Searching crystals that contain selenium for a target shear modulus

Calculations with UPET 0.3.1 at the PET-OMAD-S level are applied to 14 crystals that contain selenium, one at a time, to find a crystal whose shear modulus is 14 GPa within 1 GPa. The table below lists the volume per atom of each candidate, taken from earlier calculations.

| candidate | volume per atom (Å³) |
|---|---|
| AlGaSeS2 (Cm) | 19.75 |
| NiBiSe (P2_13) | 19.37 |
| Cd6Sn2TeSe7 (Pm) | 23.87 |
| Ga2CuAgSe4 (Aem2) | 23.03 |
| Cd4Se3S (P-4m2) | 27.25 |
| GaIn3Te3Se (Immm) | 26.91 |
| MgCdSe2 (R-3m) | 21.37 |
| Cd4SeS3 (P-43m) | 25.55 |
| ZnCd3SeS3 (Cm) | 24.07 |
| Cd5TeSe4 (I-4m2) | 29.30 |
| Cs2SeBr6 (Fm-3m) | 33.76 |
| Ga2CuPSe2 (I-4m2) | 20.98 |
| P2Se (I4_1/amd) | 16.89 |
| Tl3SbSe3 (R3m) | 28.84 |

Among crystals that contain selenium, earlier results indicate that a larger volume per atom mostly goes together with a lower shear modulus, which served as a guide in selecting the next candidate.

1. Calculated first, Ga2CuPSe2 has a shear modulus of 33 GPa.
2. Because the last value is too high, GaIn3Te3Se is chosen next for its larger volume per atom of 26.91 Å³, yielding 19 GPa.
3. A straight line through the last two results puts the target at a volume per atom of about 29.03 Å³. Of the remaining candidates, Tl3SbSe3 comes nearest with 28.84 Å³, and it gives 9 GPa.
4. On a linear estimate from the two latest results, the target corresponds to a volume per atom of roughly 27.88 Å³, so Cd4Se3S (27.25 Å³), the closest of those left, is calculated next and yields 15 GPa.

The crystal thus satisfies the requirement, and the search concluded after four runs.